# Screening crystals of space group P3m1 by maximum zone-centre phonon frequency without LO shift

Calculations with PBEsol in the unnamed code are used to find which of 13 crystals of space group P3m1 has a maximum zone-centre phonon frequency without LO shift of 188.1 cm⁻¹, within 20.0 cm⁻¹. They are made for one candidate at a time. We begin from the bulk modulus of the candidates, available from earlier calculations and listed below.

```
candidate,bulk modulus (GPa)
Ge7C,77.8
Ti2AlRu,141.6
GaIn2As3,58.6
HfAl2W3C2,202.5
Zn6Se5S,66.6
RuMoSiC,260.5
Y3ScAl4In4N12,194.1
TaWMoN3,376.6
InNiAuSn,109.2
Al3Ga2InSb6,50.4
Zn3Te2S,56.1
Cd3Hg3Te4Se2,44.2
Al3AsP2,81.7
```

Within crystals of space group P3m1, earlier results show a higher bulk modulus mostly paired with a higher maximum zone-centre phonon frequency without LO shift, and this is what guides the choice here. We begin with Y3ScAl4In4N12 and obtain 644.0 cm⁻¹. Too high. Following the rule of thumb, we choose Al3Ga2InSb6, whose bulk modulus of 50.4 GPa is lower, and find 317.2 cm⁻¹. Since the value is too high, the next candidate is Cd3Hg3Te4Se2, with a lower bulk modulus of 44.2 GPa. Its result is 176.4 cm⁻¹. The result meets the target of 188.1 cm⁻¹ within the tolerance, and this crystal is the one sought.